The goal is a mean nearest-neighbour distance of 2.2651 Å for ZrN (rock salt), with a tolerance of 0.0020 Å, and the setting we vary is the pressure. Each run is a PBEsol calculation in the unnamed code. The set of possible runs is limited to 0, 4, 8 and 16 GPa.

The first run, at 0 GPa, gives 2.2762 Å. The value so far is too high. We know that pressure usually brings the atoms closer together, so the next setting should lie on the side that corrects this. That points to 8 GPa, which gives 2.2551 Å. A straight line through the last two results hits the target at roughly 4.2 GPa. The nearest setting to that is 4 GPa, which gives 2.2653 Å. That meets the target of 2.2651 Å within the tolerance. The search took three runs in total.